**Selection of a crystal with a given net spin moment per atom from crystals of four elements**

Among 11 crystals of four elements, a crystal with a net spin moment per atom of 0.204 μB (tolerance 0.040 μB) is sought. Candidates are calculated one after the other with PBE using GPAW. The calculations were performed on structures previously relaxed at the PBEsol level.

The table below lists the candidates together with their density of states near the Fermi level, as obtained in earlier calculations.

| candidate | DOS within 0.2 eV of the Fermi level (states/eV per atom) |
|---|---|
| TaMnSi2Pb2 (C2/m) | 0.6 |
| TiCr2MoN4 (P2/m) | 0.5 |
| FeCoPdRh (Pmmm) | 1.0 |
| SrCaRu2O6 (I-42m) | 0.5 |
| Sr2HgOsO6 (Fm-3m) | 0.4 |
| LaCoPtSi2 (I-4m2) | 0.5 |
| Cr3PtTe3Se (P3m1) | 0.6 |
| Co3IrSi3Ge (Pm) | 0.4 |
| Mn6ZnGeC2 (P4/mmm) | 0.7 |
| Mg2Fe3Co3C2 (P4mm) | 0.7 |
| ScTi2FeO6 (R3) | 0.4 |

Among crystals of four elements, those with a higher density of states near the Fermi level have mostly been found to have a larger net spin moment per atom as well. The choice is guided accordingly.

A first calculation is made for SrCaRu2O6, giving 0.346 μB. The value exceeds the target. Next, Sr2HgOsO6 is chosen for its lower density of states near the Fermi level (0.4 states/eV per atom), and 0.200 μB is obtained. The target, 0.204 μB, is met by this crystal, which is therefore the one sought.